Dependence of the band gap of Sn2SeS3 (Imm2) on strain along [100] under uniaxial stress

The aim is to find the strain along [100] under uniaxial stress at which Sn2SeS3 (Imm2) has a band gap of 1.249 eV within 0.030 eV, using GLLB-SC calculations in GPAW. The structures had been relaxed with r2SCAN before these calculations. Runs are available only at -2.4, -1.2, 0, +1.2 and +2.4 %.

The search starts at +2.4 %, where the value is 1.808 eV.

The first result, obtained at the outermost setting, exceeds the target. All remaining settings therefore lie in one direction, and the next run, with 0 %, gives 1.597 eV.

The last step went the right way but not far enough, so the next run is at −2.4 %. It gives 1.264 eV.

This meets the target of 1.249 eV within the allowed deviation. No further runs are needed.